The aim was a mean nearest-neighbour distance of 2.450 Å for Fe6Co (C2/m), within 0.002 Å, by adjusting the strain along [001] under uniaxial stress. All runs were PBE calculations in VASP. The calculations can only be run at -1.5, -1, -0.5 and 0 %.

A first calculation at 0 % came out at 2.455 Å. Because stretching a crystal usually moves its atoms apart, a value that is too high tells you which side of the range to search. I therefore went to -0.5 % and got 2.449 Å. That falls within the tolerance, so no further runs were needed.